Among 13 crystals of space group P6_3/mmc, a crystal with a density of 21.79 g/cm³ is sought, within a tolerance of 0.50 g/cm³. Each candidate is calculated in turn, with PET-OMat-S in UPET 0.3.1. The candidates and their known values of the mean atomic mass are listed below.

| candidate | mean atomic mass (u) |
|---|---|
| Mg2PtSn | 91 |
| Ba3BiP | 130 |
| Ir3W | 190 |
| ZrC | 52 |
| YCdGe | 91 |
| Pr2Ni2I | 105 |
| GaSe | 74 |
| Y2In | 98 |
| Rb3Sb | 95 |
| Ti3Bi | 88 |
| Na9Si4 | 25 |
| ZrOs2 | 157 |
| Ta4AlC3 | 98 |

Among crystals of space group P6_3/mmc, a higher mean atomic mass has in earlier results mostly gone with a higher density, and the selection is made accordingly. First, Na9Si4 was calculated, giving 1.68 g/cm³. Too low. Following the rule of thumb, Ir3W was chosen next for its higher mean atomic mass of 190 u, and it gave 21.48 g/cm³. This identifies the crystal in question, and no further candidates were examined.